Which biaxial strain in the (001) plane brings the in-plane stress of Sr2CaMgCu4Sb4 (C2/m) to 1.002 GPa, within 0.100 GPa, can be answered with r2SCAN calculations in the unnamed code, and that is what was done here. Keep in mind that the available settings are limited to -1, -0.5, +0.5 and +1 %.

Starting at −1 %, the calculation yields −1.148 GPa. At this point the result is too low. We know that more stretching needs more tensile stress, so the search moves to +0.5 %, and that run gives 0.538 GPa. A straight line through the last two runs reaches the target at about +0.91 %. The nearest available setting is +1 %, which gives 1.053 GPa. That falls within the tolerance, so no further runs are needed.

To keep track of everything, I have put all the runs in one table, in the order they were done.

```
strain (%)  in-plane stress (GPa)
−1                         −1.148
0.5                         0.538
1                           1.053
```